The task is to find, among 11 crystals that contain aluminium, a crystal with a band gap of 6.725 eV, to within 0.070 eV. Each candidate is calculated separately with rSCAN in GPAW. The crystal structures were relaxed beforehand with PBE, a different method from the one used for these values.

Each candidate comes with a known mean atomic mass, as listed here.

| candidate | structure | mean atomic mass (u) |
|---|---|---|
| AlAs | zinc blende | 50.95 |
| AlInSbAs | Pmm2 | 84.62 |
| Al2PN | P3m1 | 24.74 |
| GaAlAs2 | P-4m2 | 61.64 |
| AlGa2Sb3 | Imm2 | 88.62 |
| Al2O3 | R-3c | 20.39 |
| AlSb | wurtzite | 74.37 |
| AlGa3In2P6 | C2 | 54.30 |
| Al4Sb2AsP | Pm | 57.17 |
| AlPtIrAs | Pmn2_1 | 122.30 |
| InAlSb2 | P-4m2 | 96.33 |

Among crystals that contain aluminium, a higher mean atomic mass has mostly gone with a smaller band gap in earlier results. This helps us decide which candidate to try.

Our first calculation is for AlPtIrAs. The band gap is 0.000 eV. The value is below the target. We therefore choose Al2PN, which has a lower mean atomic mass of 24.74 u, and obtain 0.000 eV. We are below the target, so the next crystal should have a lower mean atomic mass. Al2O3 fits, with 20.39 u, and gives 6.729 eV. The result lies within the tolerance, so we have found the crystal we wanted after three runs.